Which of these 14 crystals of space group P3m1 has a transverse speed of sound of 3.11 km/s, to within 0.09 km/s? We find out by calculating candidates one after another with MACE-MPA-0 in MACE. We already have the mean atomic mass for all candidates, as shown in the table.

| candidate | mean atomic mass (u) |
|---|---|
| Mg3Zn2CdO6 | 34.3 |
| Zr2NbSiC4 | 43.9 |
| ZnHg3Se2S2 | 111.2 |
| MgZnSe2 | 61.9 |
| NiCuIr | 104.8 |
| GaInP2 | 61.6 |
| Mg2Cd4Se3S3 | 69.3 |
| Si11Sn | 35.6 |
| Si4GeSn | 50.6 |
| GeSnPbC | 102.6 |
| LiGaSeS | 46.9 |
| HfCrCN | 64.1 |
| CaZnO2 | 34.4 |
| BaZn2AsP | 74.8 |

Within crystals of space group P3m1, the transverse speed of sound is mostly lower when the mean atomic mass is higher, based on earlier results. We lean on that here.

For the first candidate, Si11Sn, the transverse speed of sound is 3.97 km/s. Since the value is too high, we try Mg2Cd4Se3S3, which has a higher mean atomic mass of 69.3 u. Result: 1.90 km/s. A linear estimate from the last two points lands at about 49.6 u for mean atomic mass. The closest remaining candidate is Si4GeSn (50.6 u), which gives 3.11 km/s. This crystal fits the requirement, which wraps up the search after three runs.